Setting the strain along [100] under uniaxial stress to reach a wanted mean nearest-neighbour distance for GaInP2 (Pmn2_1)

In this exercise we ask at which strain along [100] under uniaxial stress the mean nearest-neighbour distance of GaInP2 (Pmn2_1) reaches 2.4115 Å, within 0.0005 Å. We answer it with MACE-MPA-0+D3(BJ) calculations in MACE 0.3.16. Keep in mind that results can be obtained for -2, -1, 0, +1 and +2 % only, so those are the settings we can check.

We start at 0 %. The result is 2.4070 Å.

So far the result is too low. Here it helps that stretching a crystal usually moves its atoms apart. Following that, we move to +1 %, which gives 2.4092 Å.

Drawing a straight line through the last two points, we expect the target near +2.0 %. We run the closest setting, +2 %, and get 2.4114 Å.

This meets the target of 2.4115 Å within the tolerance, which took three runs in all.